The following question is considered: at which pressure is a change in volume per atom of -27.243 % obtained for CSO (R3m), within 0.800 %? It is answered by calculations with HSE06+D3 in VASP. The settings open to calculation are restricted to 2, 4, 6 and 8 GPa.

The first run, at 6 GPa, gives -31.993 %.

This falls short of the target, but one run alone does not reveal how the value responds to the setting. A second run at 2 GPa gives -19.356 %.

A linear estimate from the last two runs places the target at about 4.5 GPa. The run is therefore made at 4 GPa, the nearest available setting, and yields -27.146 %.

The deviation from the target of -27.243 % is within the tolerance, so the search stops here, after three runs in all.

The runs described above are listed in the table below in the order in which they were carried out.

| pressure (GPa) | change in volume (%) |
|---|---|
| 6 | -31.993 |
| 2 | -19.356 |
| 4 | -27.146 |